Adjusting share of Li replaced by K to reach a specified volume per atom in LiF (rock salt)

Target: a volume per atom of 18.6 Å³ (tolerance 0.5 Å³) for LiF (rock salt), to be reached by adjusting the share of Li replaced by K. Method r2SCAN, code VASP. The choice of setting is restricted to 0, 25, 50, 75 and 100 %.

Starting at 75 % gives 17.1 Å³.
Too low. To find the direction, a second run follows at 100 %, giving 18.8 Å³.
This is within the tolerance, and the search ends after two runs.